One at a time, candidates from 13 crystals that contain strontium are calculated with r2SCAN in GPAW, until one shows an effective hole mass of 0.468 mₑ within 0.070 mₑ. Earlier calculations provide the minimum direct gap for all candidates, shown in the table.

| candidate | minimum direct gap (eV) |
|---|---|
| SrCa3Zn2P4 (Amm2) | 0.72 |
| SrAgSF (P4/nmm) | 1.67 |
| SrAlGeH (P3m1) | 1.56 |
| Sr2ScTaO6 (P4/mmm) | 1.89 |
| Sr3Zr2PbO9 (P4/mmm) | 2.32 |
| Sr2ZrSnO6 (Fm-3m) | 5.00 |
| Ba2SrSi6N2O12 (P3) | 5.60 |
| Sr2ZnP2 (I4/mmm) | 1.30 |
| SrAl2P2 (P6_3/mmc) | 1.76 |
| SrTi3Pb2O9 (Amm2) | 2.67 |
| BaSr2Zr3O9 (P-3m1) | 4.06 |
| SrMgTe2 (P4/mmm) | 1.04 |
| Sr2ZrO4 (I4/mmm) | 3.94 |

Among crystals that contain strontium, a larger minimum direct gap has mostly gone with a larger effective hole mass in earlier results, and the search uses this as a guide.

1. The first candidate is BaSr2Zr3O9, with an effective hole mass of 1.272 mₑ.
2. Too high, so SrTi3Pb2O9 is tried next, with a smaller minimum direct gap of 2.67 eV. Its result is 0.743 mₑ.
3. A linear estimate places the target at a minimum direct gap of about 1.95 eV. The nearest candidate still available is Sr2ScTaO6, with 1.89 eV, and its result is 1.477 mₑ.
4. The result for Sr2ScTaO6 does not follow the rule of thumb and lies further from the target. Other factors besides the minimum direct gap play a part, and the search goes on. Since the value is too high, the search turns to a smaller minimum direct gap, choosing SrMgTe2 (1.04 eV). It gives 0.299 mₑ.
5. By a linear estimate from the last two results, the target lies near a minimum direct gap of 1.16 eV. The closest remaining candidate is Sr2ZnP2 (1.30 eV), which gives 0.459 mₑ.

Since the value is within the tolerance, this crystal is the answer, and no further crystals need to be checked.